The aim is to find, among 12 crystals of space group P-4m2, one whose band gap equals 1.355 eV within 0.100 eV. Candidates are calculated one at a time with r2SCAN0, using VASP 6.6.1. The geometries entering these calculations had been relaxed with PBE. The table below gives the known mean atomic mass for every candidate.

| candidate | mean atomic mass (u) |
|---|---|
| Be2SeS | 32.3 |
| SiSnC2 | 42.7 |
| HfTiO4 | 48.4 |
| Hf2NiPtGe2 | 126.0 |
| TiSiC2 | 25.0 |
| HfSnO4 | 60.2 |
| ZrHfO4 | 55.6 |
| GeSiC2 | 31.2 |
| Ga2SbAs | 84.0 |
| NbAlO4 | 30.6 |
| Al2SbAs | 62.7 |
| Ti2Pt2SiGe | 97.8 |

Earlier results for crystals of space group P-4m2 show that those with a higher mean atomic mass mostly have a smaller band gap. This guides the choice of candidates.

As the first candidate, TiSiC2 has a band gap of 2.612 eV.

The value is too high. We therefore turn to HfTiO4, whose mean atomic mass is higher at 48.4 u, and obtain 4.976 eV.

The result for HfTiO4 moved away from the target, against the rule of thumb, so the mean atomic mass is not the only factor. The search continues. To lower the result, we select Hf2NiPtGe2, with a higher mean atomic mass of 126.0 u. Its value is 1.315 eV.

With a result matching 1.355 eV, this crystal is the one sought, identified after three runs.